Matching a target Young's modulus within crystals that contain germanium

This section identifies a crystal among 9 crystals that contain germanium whose Young's modulus equals 193.8 GPa within 6.0 GPa. Each candidate is calculated in turn with PBE in VASP.

The table below gives the mean nearest-neighbour distance of every candidate from earlier calculations.

| candidate | mean nearest-neighbour distance (Å) |
|---|---|
| Ge2SnTeSe2 (P3m1) | 2.803 |
| Mg2HfGeO6 (R3) | 1.979 |
| CoGe (CsCl type) | 2.537 |
| KAgGeF6 (F-43m) | 2.040 |
| HfSiGeSnO8 (Pmmm) | 1.945 |
| Cd2GeSnO6 (R3) | 2.014 |
| Mg8SiGe3 (Pm-3m) | 2.766 |
| BeGeAs2 (I-42d) | 2.317 |
| Ca3GeS (Pm-3m) | 2.848 |

The choice of candidates follows a trend seen in earlier results for crystals that contain germanium. In these, a larger mean nearest-neighbour distance usually comes with a lower Young's modulus.

The first candidate is CoGe, whose Young's modulus comes out at 99.3 GPa. Since the result is too low, the next candidate has a smaller mean nearest-neighbour distance. KAgGeF6 (2.040 Å) gives 26.5 GPa. KAgGeF6 departs from the expected trend and moves the value away from the target. Other factors than the mean nearest-neighbour distance play a role, and the search continues. A smaller mean nearest-neighbour distance should raise the result, so we calculate Mg2HfGeO6, with 1.979 Å, and find 204.0 GPa. A straight line through the last two results puts the target at a mean nearest-neighbour distance of about 1.983 Å. Of the remaining candidates, Cd2GeSnO6 comes closest (2.014 Å) and gives 191.7 GPa. This crystal is therefore the one we look for, and the search ends.